To find the biaxial strain in the (001) plane at which TaNbO5 (P2/m) has a minimum direct gap of 3.33 eV (within 0.02 eV), I did a series of r2SCAN runs with VASP. The calculations can only be run at -2.4, -1.2, 0, +1.2 and +2.4 %.

To begin with I did a run at 0 % and got 3.16 eV. Too low, then, though from one point there's no telling which way to go. I therefore did a second run at +1.2 %, which came out at 3.10 eV.

Drawing a straight line through the last two results gives about -3.4 % for the target. The closest setting I could use was -2.4 %, and there the result was 3.33 eV. That falls within the tolerance, so no further runs were needed.